The question is which share of Pd replaced by Ru brings the lattice parameter a of Pd (fcc) to 3.7682 Å, within 0.0060 Å. Calculations with PBEsol in Quantum ESPRESSO answer it. The available settings are 0, 25, 50, 75 and 100 %. No others can be run.

Run one is at 75 %. It gives 3.7895 Å. The value is too high, and one run gives no direction. So the next run is at 25 %. It gives 3.8502 Å. A straight line through the last two runs reaches the target near 93 %. The nearest available setting is 100 %. It gives 3.7665 Å. This is within the tolerance. The search ends.